Among 9 crystals of space group R3m, the search is for a crystal with a minimum optical phonon frequency of 41.5 cm⁻¹, within 3.0 cm⁻¹, and the candidates are taken one by one and calculated with MACE-MPA-0 using MACE 0.3.16. The table below gives the bulk modulus of the candidates, taken from earlier calculations.

```
candidate    bulk modulus (GPa)
HfTa2NbC4                   344
TiCrC                       161
In5As4N                      59
Zr2HfNbN4                   270
ZrTaSiN                     129
In3B2As3P2                   69
Mg3Zn4O7                    124
AlGa3Sb2As2                  52
TaCoSi2Ge2                  143
```

Among crystals of space group R3m, a higher bulk modulus has mostly gone together with a higher minimum optical phonon frequency in earlier results, which provides a guide for the search.

The search begins with ZrTaSiN, whose minimum optical phonon frequency comes out as 94.6 cm⁻¹.

Because the value exceeds the target, AlGa3Sb2As2 is tried next, since its bulk modulus of 52 GPa is lower. It returns 40.8 cm⁻¹.

With this result, the crystal in question is identified as the one that was sought, after two runs in total.